We wanted to find the strain along [010] under uniaxial stress at which HfSnS3O (Cm) had a volume per atom of 21.17 Å³, give or take 0.02 Å³. For that we ran r2SCAN in VASP. Only the settings 0, +1.2, +2.4 and +3.6 % are admissible for the calculations.

At 0 %, the starting point, the calculation gave 20.87 Å³.

Since stretching a crystal usually gives it more volume, and our value was too low, we went to +1.2 % next. It came out at 21.01 Å³.

A straight line through the last two runs reached the target at about +2.6 %. The nearest setting available was +2.4 %, and it gave 21.16 Å³.

So we had hit the target within the tolerance and stopped.